At what biaxial strain in the (001) plane does the volume per atom of Ba3Al2Si2 (Immm) reach 31.11 Å³, to within 0.04 Å³? This is answered with a series of r2SCAN calculations in VASP 6.6.1. No intermediate settings are available, as runs are limited to -1, -0.5, 0, +0.5 and +1 %.

We start at 0 %, which gives 31.55 Å³. Because stretching a crystal usually gives it more volume and the current value is too high, the workflow selects -1 % as the next setting. It returns 31.13 Å³. With this value inside the tolerance, the workflow finishes.